The task is to find, among 10 films with (010) faces, a crystal whose surface energy lies within 0.040 J/m² of 1.177 J/m². Candidates are calculated one after the other with PET-MAD-S 1.6+D3(BJ) in UPET. For each candidate, the mean nearest-neighbour distance is already known from earlier calculations and is given below.

\begin{tabular}{lrrr}
\hline
candidate & crystal structure & film & mean nearest-neighbour distance (Å) \\
\hline
Li5AlO4(010) & Pmmn & 6.4 Å & 1.800 \\
AlGa3Bi2As2(010) & Cm & 8.6 Å & 2.515 \\
Al2In2BAs5(010) & Cm & 4.0 Å & 2.285 \\
Al2GaBSb2As2(010) & Cm & 4.0 Å & 2.265 \\
Al5SbAs3P(010) & Imm2 & 6.1 Å & 2.430 \\
Al2Ga2InAs5(010) & Cm & 6.2 Å & 2.450 \\
MgZnF4(010) & Cmmm & 13.5 Å & 1.961 \\
RbInBr4(010) & P2\_1/c & 7.2 Å & 2.687 \\
Y2ScAlN4(010) & C2/m & 4.9 Å & 2.088 \\
Zn3TeSeS(010) & Cm & 4.1 Å & 2.331 \\
\hline
\end{tabular}

Since earlier results for films with (010) faces show that those with a larger mean nearest-neighbour distance mostly have a lower surface energy, the mean nearest-neighbour distance of each candidate offered a guide to where its surface energy would lie.

RbInBr4(010) is calculated first. Its surface energy is 0.102 J/m².

This is too low, so a crystal with a smaller mean nearest-neighbour distance is next: Al2GaBSb2As2(010), whose mean nearest-neighbour distance is 2.265 Å. It gives 0.678 J/m².

A straight line through the last two results puts the target at a mean nearest-neighbour distance of about 1.899 Å. Of the candidates left, MgZnF4(010) comes nearest (1.961 Å), and it gives 0.820 J/m².

This is below the target, and Li5AlO4(010) is chosen next for its smaller mean nearest-neighbour distance of 1.800 Å. It yields 1.406 J/m².

The search stops without a match. Based on the values obtained so far, a suitable crystal would need a mean nearest-neighbour distance from 1.800 Å to 1.961 Å, and no remaining candidate has one in that range. Of the crystals computed, Li5AlO4(010) came nearest, with 1.406 J/m².